This memo records a search among 10 crystals of space group Cm that contain sulfur for a band gap of 2.93 eV within 0.08 eV, calculating one candidate at a time with mBJ in VASP. The crystal structures were relaxed beforehand with a different method, PBE. The candidates and their known mean atomic mass values are as follows.

```json
[
  {"candidate": "TaNbS5", "mean atomic mass (u)": 62.0},
  {"candidate": "GeSnTeS", "mean atomic mass (u)": 87.8},
  {"candidate": "Mg5Cd3Se3S5", "mean atomic mass (u)": 53.5},
  {"candidate": "K2Pt4Se3S3", "mean atomic mass (u)": 99.3},
  {"candidate": "Mg3Zn2Cd3Se3S5", "mean atomic mass (u)": 58.6},
  {"candidate": "Cd3TeSeS", "mean atomic mass (u)": 96.0},
  {"candidate": "Cd4Se3S", "mean atomic mass (u)": 89.8},
  {"candidate": "Zn2CdSe2S", "mean atomic mass (u)": 72.2},
  {"candidate": "AlGaIn2S6", "mean atomic mass (u)": 51.9},
  {"candidate": "CuAg2TeS3I", "mean atomic mass (u)": 78.7}
]
```

Earlier results for crystals of space group Cm that contain sulfur show that a higher mean atomic mass mostly goes with a smaller band gap. This guides the choice among crystals of space group Cm that contain sulfur.

The first candidate is K2Pt4Se3S3, with a band gap of 1.52 eV. To raise the value, a crystal with a lower mean atomic mass is taken: Zn2CdSe2S, at 72.2 u. Its result is 2.40 eV. A straight line through the last two results places the target at a mean atomic mass of about 55.9 u. Of the remaining candidates, Mg5Cd3Se3S5 is nearest, at 53.5 u, and gives 3.08 eV. Joining the last two results by a straight line gives a mean atomic mass of roughly 57.6 u for the target. The closest candidate left is Mg3Zn2Cd3Se3S5, with 58.6 u. It gives 2.90 eV. This is the crystal sought, and the search ends.